### Search over pressure for a given maximum zone-centre phonon frequency without LO shift of NaHF2 (R-3m)

Aim: find the pressure at which the maximum zone-centre phonon frequency without LO shift of NaHF2 (R-3m) reaches 1846.8 cm⁻¹, within 9.0 cm⁻¹. Calculations with PBEsol in VASP answer this. The choice of setting is limited to 0, 2, 4 and 6 GPa.

Run 1 is at 6 GPa. It gives 1899.3 cm⁻¹. The value from the first run is too high. That run used an extreme setting, so only one direction is left. We take 4 GPa next. The result is 1841.7 cm⁻¹. This matches 1846.8 cm⁻¹ within the tolerance. The search stops after two runs.